**Screening the volume per atom of crystals that contain molybdenum**

Which of 9 crystals that contain molybdenum reaches a volume per atom of 10.6 Å³, to within 0.2 Å³? Candidates are calculated in turn with r2SCAN in VASP 6.6.1.

The search can draw on the mean atomic mass, which is known for every candidate:

```
candidate,mean atomic mass (u)
Sr4WMoO8 (Cmmm),54.16
AlMoO4 (Cmmm),31.15
ZrHfMo4N6 (P312),61.46
MoPb2O5 (C2/m),73.79
NbMo2N3 (P-6m2),54.47
ZrTi2MoN4 (R3m),42.37
TaW2MoSi8 (P2/m),72.44
Ta2MoC3 (P-3m1),82.31
Zn3MoN4 (Pm),43.51
```

For crystals that contain molybdenum, earlier results link a higher mean atomic mass with a larger volume per atom in most cases, which indicates where to look next.

NbMo2N3 comes first and gives 10.3 Å³. Since the result falls short of the target, the next choice is ZrHfMo4N6, whose mean atomic mass of 61.46 u is higher. It yields 10.6 Å³. This is the crystal sought, and the search ends.